For 10 crystals that contain magnesium, the transverse speed of sound is computed one by one with MACE-MPA-0 using MACE 0.3.16, until a value of 2.692 km/s within 0.060 km/s is found.

The mean nearest-neighbour distance of each candidate is known from earlier calculations and is listed in the following table.

| candidate | mean nearest-neighbour distance (Å) |
|---|---|
| YMg (CsCl type) | 3.2969 |
| MgZnCd2Sn4O12 (R3) | 2.0895 |
| Mg2ZnCdO4 (Pm) | 2.0102 |
| Mg2Zn2CdS5 (R3m) | 2.4099 |
| CaMg2Ni3H9 (P-3m1) | 1.8347 |
| Mg3CdO4 (Amm2) | 2.0056 |
| MgHgO2 (P3m1) | 2.0778 |
| Mg4CdPdAs4 (Pm) | 2.6590 |
| MgHgTe2 (P6_3mc) | 2.8376 |
| Mg2Zn5O7 (R3m) | 1.9992 |

The choice is guided by earlier results for crystals that contain magnesium, in which the transverse speed of sound is mostly lower where the mean nearest-neighbour distance is larger. The first crystal calculated is MgHgO2, with a transverse speed of sound of 1.663 km/s. Too low a value calls for a smaller mean nearest-neighbour distance, and CaMg2Ni3H9, with 1.8347 Å, is calculated next, yielding 3.311 km/s. A straight line through the last two results puts the target at a mean nearest-neighbour distance of about 1.9260 Å. Of the remaining candidates, Mg2Zn5O7 comes nearest (1.9992 Å) and gives 3.065 km/s. The value exceeds the target. Next, Mg2ZnCdO4 is chosen for its larger mean nearest-neighbour distance (2.0102 Å), and 2.685 km/s is obtained. The search is ended here, since this crystal is the one sought. It was found after four runs.